### Finding the strain along [11-20] under uniaxial stress that gives SiGe (wurtzite) a desired mean nearest-neighbour distance

The question addressed here is at which strain along [11-20] under uniaxial stress the mean nearest-neighbour distance of SiGe (wurtzite) reaches 2.4030 Å, within 0.0004 Å, and it is answered by PBEsol calculations in GPAW. Calculations are available only at -1.2, 0, +1.2 and +2.4 %, so the answer can be given only in terms of these settings.

A first calculation at 0 % gives a value of 2.4012 Å.
The value obtained so far is too low, and since stretching a crystal usually moves its atoms apart, the next run was placed at +2.4 %, which gave 2.4030 Å.
This lies within the tolerance of the target, and the search therefore ends here.